The target is a minimum direct gap of 3.18 eV ± 0.03 eV for SiGeO4 (Cmmm). The strain along [001] under uniaxial stress is varied, and each setting is evaluated with PBEsol in VASP 6.6.1. Runs can be carried out at -2.4, -1.2, 0, +1.2 and +2.4 % and at no other settings.

An initial calculation at 0 % resulted in 3.04 eV.

The value falls short of the target, and with a single point the direction of change is unknown. A second calculation at -2.4 % gave 3.29 eV.

Joining the last two results by a straight line puts the target at roughly -1.3 %. At -1.2 %, the nearest available setting, the result was 3.16 eV.

With this result inside the tolerance, the search was concluded after three runs.